Problem: at which strain along [010] under uniaxial stress does the band gap of GeSn3O8 (P2) reach 1.239 eV, within 0.004 eV? Calculations with PBEsol in VASP answer this. At settings other than -1, 0, +1 and +2 %, no runs are possible.

Starting at -1 %, the result is 1.260 eV.

Result of the first run: too high, at an extreme setting. That leaves the settings on one side only. Next: 0 %, which gives 1.237 eV. The search therefore ends here, after two runs, with a result close enough to 1.239 eV.